The density of NaLiBrCl (R3m) is to be brought to 2.795 g/cm³, with a tolerance of 0.008 g/cm³, by varying the pressure. All values are obtained from PBE calculations in VASP. It is assumed that runs are possible at 0, 0.5, 1 and 1.5 GPa and at no other settings.

The search is begun at 0 GPa, where 2.738 g/cm³ is found. It is known that pressure raises the density. With the current value too low, the setting is therefore moved to 0.5 GPa, and 2.792 g/cm³ is obtained. This value is accepted, as it lies within the tolerance of the target.